## Searching crystals with the rock-salt structure for a target refractive index

To find a crystal with a refractive index of 1.72 (tolerance 0.05) among 10 crystals with the rock-salt structure, we calculated candidates individually with PBEsol in VASP. Values of the minimum direct gap from earlier calculations are available for all candidates and are collected in the table below.

<table>
<tr><th>candidate</th><th>minimum direct gap (eV)</th></tr>
<tr><td>GaN</td><td>2.8</td></tr>
<tr><td>LiH</td><td>2.7</td></tr>
<tr><td>MgTe</td><td>2.2</td></tr>
<tr><td>SrTe</td><td>2.3</td></tr>
<tr><td>CsBr</td><td>4.3</td></tr>
<tr><td>CaTe</td><td>2.5</td></tr>
<tr><td>BaTe</td><td>1.8</td></tr>
<tr><td>TlCl</td><td>2.1</td></tr>
<tr><td>BaSe</td><td>2.0</td></tr>
<tr><td>RbF</td><td>5.7</td></tr>
</table>

For crystals with the rock-salt structure, earlier results indicate that the refractive index is mostly lower where the minimum direct gap is larger. This served as a guide in the search. Starting with GaN, we obtain a refractive index of 2.85. With the value above the target, we turned to RbF, whose minimum direct gap is larger at 5.7 eV, giving 1.46. The result falls short of the target. Moving to a smaller minimum direct gap, we calculated CsBr (4.3 eV) and obtained 1.63. With the results in hand and the search rule applied, the wanted crystal is expected to have a minimum direct gap between 2.8 eV and 4.3 eV. Among the candidates not yet tried, none lies in that range, and the search therefore ends here. The closest value was found for CsBr, namely 1.63.